### Finding the biaxial strain in the (10-10) plane that gives GaBSbP (P3m1) a chosen maximum zone-centre phonon frequency without LO shift

Using CP2K 2026.2 with LDA, we search for the biaxial strain in the (10-10) plane giving GaBSbP (P3m1) a maximum zone-centre phonon frequency without LO shift of 692 cm⁻¹, within 2 cm⁻¹. We can run at -1.6, -0.8, 0, +0.8 and +1.6 % only.

A first run at 0 % returns 679 cm⁻¹. Too low so far. To find the right direction, a second run at -0.8 % is made, giving 691 cm⁻¹. Target reached: -0.8 % gives 691 cm⁻¹, using two runs in total.